### Finding the pressure at which MgSnO2 (P4mm) reaches a given minimum direct gap

In this exercise we look for the pressure at which MgSnO2 (P4mm) has a minimum direct gap of 1.499 eV, within 0.020 eV. The calculations are done with PBE+D3 in SIESTA. In this exercise the calculations can be carried out only at the settings 0, 2, 4 and 6 GPa, so the answer must be chosen from among these values.

We begin at 0 GPa and obtain 1.784 eV. The value from the first run, made at an extreme setting, is too high. Because no setting lies further out on that side, the search must turn toward the others, and the next run, with 4 GPa, gives 1.510 eV. The result lies within the tolerance, and the search for 1.499 eV is complete after two runs.